I tried to determine the biaxial strain in the (0001) plane at which BaPt5 (P6/mmm) reaches a strain normal to the plane of -1.4 %, allowing a deviation of 0.1 %. All runs were done with SevenNet-0 in SevenNet. The settings available to me were -1.5, -0.75, +0.75 and +1.5 %, and no others.

My first run, at -1.5 %, gave 1.5 %. Because a crystal that is stretched in a plane usually gets thinner across it, and my value was too high, I tried +0.75 % next and obtained -0.7 %. From a linear estimate based on the last two runs, the target should be at about +1.47 %. I ran the closest available setting, +1.5 %, and got -1.4 %. The result is within the tolerance, which ended the search after three runs.